For FeNiP (Pm), find the biaxial strain in the (010) plane at which the mean nearest-neighbour distance comes to 2.2175 Å within 0.0030 Å. Each run is a calculation with PBE in VASP 6.6.1. Only the following settings are available: -2, -1, 0, +1 and +2 %.

To begin, +1 % is tried, giving 2.2445 Å. Next step: 0 %, chosen because the value is too high and stretching a crystal usually moves its atoms apart. This run gives 2.2305 Å.

Next comes -1 %, the available setting nearest to -0.9 %, where a straight line through the last two runs reaches the target. It gives 2.2159 Å. Here the result meets the target of 2.2175 Å within the tolerance, and the search is finished.